### Crystals of space group P6/mmm: search by density

The goal is a density of 8.7 g/cm³, within 0.3 g/cm³, among 10 crystals of space group P6/mmm. We calculate candidates one by one with PBEsol+D3(BJ) in GPAW.

The table lists the mean atomic mass of each candidate, which is already known.

```
candidate  mean atomic mass (u)
HfB2                      66.70
ZrB2                      37.61
TiB2                      23.16
Ti                        47.87
Hf                       178.49
Fe2Ge                     61.44
NbB2                      38.18
CrB2                      24.54
MgB2                      15.31
WB2                       68.49
```

We choose candidates using a trend from earlier results for crystals of space group P6/mmm: where the mean atomic mass is higher, the density is mostly higher.

For Ti, the first candidate, we get 5.1 g/cm³.

The result is too low. Next comes WB2, whose mean atomic mass is higher at 68.49 u, and it yields 13.4 g/cm³.

From the last two points, a straight line gave about 56.81 u for the mean atomic mass at the target. Fe2Ge, with 61.44 u, was nearest among those left and gave 8.9 g/cm³.

The search therefore ends with this crystal as the one we are looking for.